Using VASP with mBEEF, the density of states near the Fermi level is calculated for one of 12 crystals that contain molybdenum after another, until one comes within 0.020 states/eV per atom of 0.829 states/eV per atom.

Here are the candidates together with their volume per atom, as found in earlier calculations.

\begin{tabular}{lrr}
\hline
candidate & structure & volume per atom (Å³) \\
\hline
WMo3 & Immm & 15.393 \\
TaMoN & P4/nmm & 12.409 \\
Ta3Mo2 & I4/mmm & 16.377 \\
Ti3NbMo4 & P4/mmm & 15.684 \\
VMo3 & Immm & 14.778 \\
NbVMo2 & P4/mmm & 15.278 \\
Mo3C2 & P4/mbm & 10.807 \\
Al2W5Mo & P-4m2 & 14.932 \\
MoB & I4\_1/amd & 10.146 \\
Al2Mo3 & P4/mbm & 14.976 \\
NbMo & Cmmm & 16.297 \\
Ti2RuMo2 & I4/mmm & 14.976 \\
\hline
\end{tabular}

In earlier results for crystals that contain molybdenum, the ones with a larger volume per atom mostly had a higher density of states near the Fermi level as well. This serves as a guide for the search. Starting with NbMo, the calculation gives 0.585 states/eV per atom. The value falls short, so the search turns to Ta3Mo2, whose volume per atom is larger at 16.377 Å³. Its result is 0.825 states/eV per atom. The result falls within the tolerance, so this crystal is the answer and no more candidates need checking.